Screening crystals of three elements by effective hole mass

This entry searches 11 crystals of three elements for one with an effective hole mass of 2.91 mₑ, allowing 0.10 mₑ. I calculate candidates in turn with HSE06+D3, using VASP.

The following table shows the minimum direct gap of the candidates, as obtained in earlier calculations.

\begin{tabular}{lrr}
\hline
candidate & structure & minimum direct gap (eV) \\
\hline
AlSbCl6 & C2/m & 4.609 \\
MoH3F3 & R3m & 4.705 \\
InBiS3 & R3m & 1.898 \\
YSiTe3 & P-31m & 1.728 \\
AsOF & Cc & 5.641 \\
La2Te2S & R-3m & 1.900 \\
GeH3F & P2\_1/c & 7.126 \\
TeH6C8 & P2\_1 & 2.777 \\
SeCO & R3m & 5.476 \\
AgCN & P6mm & 4.227 \\
In2TeSe & P-3m1 & 0.968 \\
\hline
\end{tabular}

For crystals of three elements, those whose minimum direct gap is larger have mostly had an effective hole mass that is larger as well, according to earlier results. That guides which candidate comes next.

1. Starting with TeH6C8, the effective hole mass is 2.49 mₑ.
2. The value falls short, so I move to AgCN, where the minimum direct gap is larger (4.227 eV). It gives 1.30 mₑ.
3. Against the tendency, AgCN moved the value away from the target. Minimum direct gap is clearly not all that counts. I continue. Since the value is too low, a larger minimum direct gap is needed. AsOF has 5.641 eV and gives 1.63 mₑ.
4. That is too low, so the next candidate should have a larger minimum direct gap: GeH3F, with 7.126 eV. It gives 2.94 mₑ.

The search is complete after four runs, since this crystal is the one that was looked for.